### HgS (P3_221) and biaxial strain in the (11-20) plane: a step-by-step search for a wanted in-plane stress

The task is to find the biaxial strain in the (11-20) plane at which HgS (P3_221) has an in-plane stress of -0.65 GPa, give or take 0.09 GPa. We use rev-vdW-DF2 in VASP 6.6.1 and try one setting after another. Only -1.5, -0.75, +0.75 and +1.5 % are available as settings for the runs, and any answer must be chosen from among them.

At +1.5 %, the starting point of the search, the result is 0.71 GPa. With a value that is too high, we can use what physics tells us to pick the next setting. In this case more stretching needs more tensile stress, which points toward +0.75 %, and that setting gives 0.36 GPa. Using a straight line through the last two points, we estimate that the target lies at about -1.41 %. The run at -1.5 %, the nearest available setting, yields -0.86 GPa. One of the runs at -1.5 % and +0.75 % is above the target and the other below, so we choose -0.75 % in between. The result is -0.41 GPa. No setting hits the target -0.65 GPa within the tolerance. It lies between the results for -1.5 % and -0.75 %, two neighbouring settings, and -1.5 % is the nearer of them, with -0.86 GPa. A straight line between those two results would meet the target at about -1.15 %.